**Finding a crystal with a given effective electron mass among crystals that contain gallium**

Using LDA in SIESTA, we look for a crystal with an effective electron mass of 0.115 mₑ, within 0.008 mₑ, among 10 crystals that contain gallium. The candidates are calculated one by one. The crystal structures had been relaxed with r2SCAN before these calculations. We start from the minimum direct gap of each candidate, which earlier calculations provide. The values are collected below.

```json
[
  {"candidate": "AlGaIn2O6", "structure": "Cm", "minimum direct gap (eV)": 1.9},
  {"candidate": "AlGaInP3", "structure": "P6_3mc", "minimum direct gap (eV)": 0.9},
  {"candidate": "Al4Ga2Sb5As", "structure": "Cm", "minimum direct gap (eV)": 0.4},
  {"candidate": "Ga4GeO8", "structure": "C2/m", "minimum direct gap (eV)": 2.2},
  {"candidate": "AlGaIn2P4", "structure": "P-4m2", "minimum direct gap (eV)": 1.2},
  {"candidate": "Al3Ga2As5", "structure": "R3m", "minimum direct gap (eV)": 1.0},
  {"candidate": "Al2Ga2SiO8", "structure": "Cm", "minimum direct gap (eV)": 3.4},
  {"candidate": "AlGaInN3", "structure": "P6_3mc", "minimum direct gap (eV)": 1.1},
  {"candidate": "GaIn4P5", "structure": "Imm2", "minimum direct gap (eV)": 0.6},
  {"candidate": "Ga5InP6", "structure": "P3m1", "minimum direct gap (eV)": 1.1}
]
```

Earlier results for crystals that contain gallium show that those with a larger minimum direct gap mostly have a larger effective electron mass. We use this to guide the choice.

The first candidate is Al2Ga2SiO8, and its effective electron mass comes out as 0.371 mₑ. Too high. Next is AlGaIn2P4, whose minimum direct gap is smaller, at 1.2 eV. Its result is 0.112 mₑ. This lies within the tolerance of the target, so we have found our crystal.